Identification of a crystal of prescribed mean nearest-neighbour distance among crystals that contain oxygen

Calculations with r2SCAN in GPAW 26.7.0 were performed for one candidate at a time, in order to identify among 13 crystals that contain oxygen one whose mean nearest-neighbour distance is 2.3089 Å, within 0.0400 Å. The mean atomic mass of each candidate is already known and is listed below.

| candidate | mean atomic mass (u) |
|---|---|
| Zn3CdO4 (Amm2) | 47 |
| BaSrNb2O6 (P4/mmm) | 51 |
| Si2GeSnO8 (P1) | 31 |
| In6WO12 (R-3) | 56 |
| BaO (rock salt) | 77 |
| BiVO4 (I4_1/a) | 54 |
| MgCdCu2O4 (P4mm) | 41 |
| ZrTaPb2O6 (P4/mmm) | 78 |
| Ba3PbO (Pm-3m) | 127 |
| Zn3CdO4 (P-4m2) | 47 |
| Ag2SnPbO4 (P-6m2) | 76 |
| MgH4Cl2O2 (C2/m) | 15 |
| Mg3WO6 (R-3) | 35 |

Earlier results for crystals that contain oxygen show that those with a higher mean atomic mass mostly have a larger mean nearest-neighbour distance. This relation was used to guide the choice of candidates.

For BaO, the first candidate, the calculation gave 2.7855 Å.

A crystal with a lower mean atomic mass was needed after this high value, and Zn3CdO4 (Amm2), at 47 u, was calculated, giving 1.9779 Å.

According to a linear estimate, a mean atomic mass of about 59 u is required. The nearest candidate left is In6WO12, at 56 u, which gave 2.0183 Å.

This result is too low, so a candidate with a higher mean atomic mass was taken next: Ag2SnPbO4, with a mean atomic mass of 76 u. It gave 2.1629 Å.

A mean atomic mass between 76 u and 77 u was indicated for the wanted crystal by the results obtained so far and by the rule that guided the search. No remaining candidate has a mean atomic mass within that range, and the search was concluded with no crystal found after four runs. The closest value among the crystals examined was 2.1629 Å, for Ag2SnPbO4.